Screening crystals of space group Pmm2 for a chosen formation energy

We search 11 crystals of space group Pmm2 for one with a formation energy of -0.53 eV/atom, within 0.03 eV/atom. Each candidate is calculated separately with PBE in the unnamed plane-wave code. Earlier calculations give the mean nearest-neighbour distance of each candidate. They are listed below.

| candidate | mean nearest-neighbour distance (Å) |
|---|---|
| Co3Ni3P4 | 2.18 |
| MgZn2Te3 | 2.70 |
| MnFe2Pd7Pt2 | 2.74 |
| ZnAg6Si | 2.78 |
| Nb3Co2Ni2Si5 | 2.39 |
| ZrTi2VSi4 | 2.58 |
| ScHf2V | 2.99 |
| Zr2HfTiO8 | 2.03 |
| Co5Pd3Si2Ge2 | 2.37 |
| AlIn5N6 | 2.09 |
| FeCuAuPt | 2.67 |

We use a trend from earlier results for crystals of space group Pmm2: where the mean nearest-neighbour distance is larger, the formation energy is mostly higher.

First candidate: ZnAg6Si, with 0.06 eV/atom.

The value is above the target. We move to a smaller mean nearest-neighbour distance and try ZrTi2VSi4 (2.58 Å), which gives -0.46 eV/atom.

This is too high, so we pick a crystal with a smaller mean nearest-neighbour distance: Nb3Co2Ni2Si5, at 2.39 Å. It gives -0.38 eV/atom.

Nb3Co2Ni2Si5 goes the wrong way, against the rule of thumb. The mean nearest-neighbour distance alone does not decide the result. Since the result is too high, the next candidate has a smaller mean nearest-neighbour distance: Co5Pd3Si2Ge2, at 2.37 Å, giving -0.26 eV/atom.

Against the rule of thumb, Co5Pd3Si2Ge2 moves away from the target. The mean nearest-neighbour distance is not all that matters. Since the result is too high, the next candidate has a smaller mean nearest-neighbour distance: Co3Ni3P4, at 2.18 Å, giving -0.51 eV/atom.

The result meets the target of -0.53 eV/atom, so this is our crystal.